The aim here is a density of 11.69 g/cm³ for ZnCd2Pt (P4/mmm), accurate to 0.03 g/cm³, and the setting to vary is the share of Cd replaced by In. All runs use PBEsol in VASP. We should keep in mind that runs can only be made at the following settings: 0, 25, 50, 75 and 100 %.

At 100 %, the starting point, the result is 11.16 g/cm³. The first run used a setting at one end of the available range, and its value came out too low. Only settings on one side remain, so the next run uses 50 %. It gives 11.47 g/cm³. A straight line through the last two runs reaches the target at about 15 %. The nearest available setting is 25 %, and it gives 11.56 g/cm³. The step helped but fell short, so we push on to 0 %, which yields 11.68 g/cm³. With this the target of 11.69 g/cm³ is reached within the tolerance, and the search ends after four runs.